Which of 12 crystals of three elements reaches a band gap of 2.739 eV, to within 0.200 eV? Candidates are calculated in turn with MS2 in VASP. The calculations rest on structures relaxed earlier with PBEsol. For all candidates, the mean atomic mass is available beforehand:

| candidate | mean atomic mass (u) |
|---|---|
| GaInN2 (Cm) | 53 |
| Cs2PbO3 (Cmcm) | 87 |
| CrAl8Mo (C2/m) | 36 |
| Ti3SnO8 (P3m1) | 33 |
| InAg3O2 (Cmce) | 78 |
| Ga2CdS4 (I-4) | 54 |
| HfSn3O8 (Pmmm) | 55 |
| ZrWGe (Ima2) | 116 |
| ZrGeO4 (I4_1/a) | 38 |
| LuVO4 (I4_1/a) | 48 |
| BaSb2O6 (P-31m) | 53 |
| YIn3N4 (Pmmm) | 61 |

The choice is guided by earlier results for crystals of three elements: in these, a higher mean atomic mass mostly comes with a smaller band gap. Calculation starts with YIn3N4, whose band gap comes out at 0.000 eV. The value is too low, which points to a lower mean atomic mass. The next candidate, Ti3SnO8 at 33 u, gives 3.942 eV. From a linear estimate, the target should correspond to a mean atomic mass of about 42 u. Next is ZrGeO4, whose mean atomic mass of 38 u is nearest to that, giving 4.339 eV. ZrGeO4 does not follow the rule of thumb, since its result lies further from the target. Factors besides the mean atomic mass play a part, and the search continues. The next candidate, HfSn3O8, has a higher mean atomic mass of 55 u, chosen because the last result was too high. Its result is 1.175 eV. Joining the last two points by a straight line gives about 47 u as the mean atomic mass for the target. Among those left, LuVO4 at 48 u is nearest, with a result of 2.827 eV. The search therefore ends here, with this crystal as the one sought.